**Locating a required band gap among crystals that contain aluminium**

Problem: 10 crystals that contain aluminium are candidates for a band gap of 2.7 eV, within 0.1 eV. We calculate them one by one with PBEsol in VASP.

Start from mean nearest-neighbour distance, known for each candidate from earlier calculations.

```
candidate           mean nearest-neighbour distance (Å)
YAlO3 (Pnma)                                     1.9702
Al4Ga2As5P (P3m1)                                2.4314
Al5InSb2As4 (C222)                               2.5210
AlCoBi2O6 (R3)                                   1.9954
Ti3Al2W3C4 (P3m1)                                2.2112
Sc2Al2GaN5 (R3m)                                 1.9448
Al2CoCu3 (P4mm)                                  2.4640
Li3AlH6 (R-3)                                    1.7844
LiTi2AlO6 (Pmm2)                                 1.7940
Zr2Al (P6_3/mmc)                                 2.8479
```

Use the trend found earlier for crystals that contain aluminium: a larger mean nearest-neighbour distance mostly means a smaller band gap. The first candidate is Al4Ga2As5P, with a band gap of 1.0 eV. Too low, so the next pick has a smaller mean nearest-neighbour distance: AlCoBi2O6, 1.9954 Å, giving 0.7 eV. The result for AlCoBi2O6 moved away from the target, against the rule of thumb, so mean nearest-neighbour distance is not all that counts. The search goes on. Since the value is too low, Li3AlH6 follows, its mean nearest-neighbour distance being smaller at 1.7844 Å. It yields 3.4 eV. A straight line through the last two results puts the target at a mean nearest-neighbour distance of about 1.8391 Å. Of the crystals left, LiTi2AlO6 comes nearest (1.7940 Å), and it gives 3.2 eV. Too high, so the next pick has a larger mean nearest-neighbour distance: Sc2Al2GaN5, 1.9448 Å, giving 2.7 eV. The search ends here: this crystal is the one sought, after five runs.